Among 10 crystals of space group R3m, we seek one with a Young's modulus of 84.9 GPa to within 2.0 GPa, calculating the Young's modulus with Stillinger-Weber in LAMMPS 22 Jul 2025 for one candidate at a time. For each candidate, the volume per atom is already available from earlier calculations and is reported below.

| candidate | volume per atom (Å³) |
|---|---|
| Zn3Cd2Te3Se2 | 28.1 |
| Zn2CdHgSe4 | 25.2 |
| ZnSe | 22.8 |
| Zn5TeSe4 | 24.0 |
| Hg4Te2SeS | 29.9 |
| Zn5Te3S2 | 25.0 |
| Hg5Te3Se2 | 31.4 |
| Zn5Te2Se3 | 25.1 |
| CdHg4S5 | 25.1 |
| CdHgTeSe | 30.7 |

Earlier results for crystals of space group R3m indicate that those with a larger volume per atom mostly have a lower Young's modulus, and this trend guides the choice of candidates.

For the first candidate, Zn5Te3S2, the calculated Young's modulus is 90.5 GPa.

Since the result lies above the target, the next candidate should have a larger volume per atom. The choice is Zn2CdHgSe4 (25.2 Å³), giving 68.4 GPa.

With the value too low, a smaller volume per atom is sought, and Zn5Te2Se3 (25.1 Å³) is selected. It returns 85.8 GPa.

The target is reproduced within the tolerance, and this crystal is accordingly selected.